This study searches 10 crystals that contain silicon for a band gap of 2.29 eV within 0.10 eV. Each candidate is evaluated in turn with PBE+D3(BJ) as implemented in ABINIT. The crystal structures had previously been relaxed with PBEsol.

Each candidate is listed below together with its mean atomic mass, which is known beforehand.

| candidate | structure | mean atomic mass (u) |
|---|---|---|
| SiO2 | fluorite | 20.0 |
| MgSiN2 | R3m | 20.1 |
| CdSiN2 | R3m | 42.1 |
| Si2GeN4 | Cc | 26.4 |
| SiGe3O8 | Cmmm | 31.2 |
| Si3N4 | Fd-3m | 20.0 |
| Si3Sn2C5 | R3m | 38.2 |
| Si5PbN8 | Pm | 32.8 |
| Li2Si2O5 | Ccc2 | 16.7 |
| SiSnC2 | R3m | 42.7 |

Previous results for crystals that contain silicon reveal an inverse correlation: those with a higher mean atomic mass mostly exhibit a smaller band gap. This informs the order of evaluation. Si3Sn2C5 is calculated first and gives 0.71 eV. As this falls short of the target, a crystal with a lower mean atomic mass is chosen next: Si2GeN4, with 26.4 u, which gives 3.31 eV. Joining the two most recent results with a straight line indicates a mean atomic mass of roughly 31.0 u. SiGe3O8, at 31.2 u, is the closest remaining choice and returns 2.27 eV. The result agrees with 2.29 eV within the tolerance, so this crystal is the one sought.